The aim here is to find, among 9 crystals of space group R-3m that contain chlorine, one with a maximum zone-centre phonon frequency without LO shift of 260.11 cm⁻¹ to within 3.00 cm⁻¹. Each candidate is calculated in turn using rev-vdW-DF2 in VASP 6.6.1.

Earlier calculations give the bulk modulus of each candidate, as listed below.

| candidate | bulk modulus (GPa) |
|---|---|
| MnCl2 | 24.4 |
| NiCl2 | 31.9 |
| FeCl2 | 27.8 |
| La2GeCl2 | 26.9 |
| HgCl2 | 22.2 |
| MgCl2 | 24.1 |
| SnPbCl4 | 18.5 |
| CoCl2 | 27.3 |
| CaCl2 | 19.3 |

Looking at earlier results for crystals of space group R-3m that contain chlorine, a higher bulk modulus usually comes with a higher maximum zone-centre phonon frequency without LO shift. The search makes use of this. Our first calculation, for La2GeCl2, yields 201.01 cm⁻¹. With the result below the target, we try NiCl2, whose bulk modulus of 31.9 GPa is higher. Its result is 261.00 cm⁻¹. So this crystal is the one sought, found in two runs.